Pressure and the density of Al (fcc)

This section asks one question. What pressure gives Al (fcc) a density of 2.936 g/cm³, within 0.010 g/cm³? Runs with LDA in Quantum ESPRESSO settle it. Only the settings 0, 3, 6 and 9 GPa are available for runs.

The search begins at 0 GPa, with a result of 2.837 g/cm³. The current result is too low. Because pressure raises the density, the search turned to 6 GPa, which gave 3.017 g/cm³.

The last two runs suggest, on a straight line, about 3.3 GPa. So the next run is at 3 GPa, the nearest setting. It gives 2.932 g/cm³. This matches the target within the tolerance, so the search ends after three runs.

The table below lists all runs in the order they were made.

```
pressure (GPa)  density (g/cm³)
0                         2.837
6                         3.017
3                         2.932
```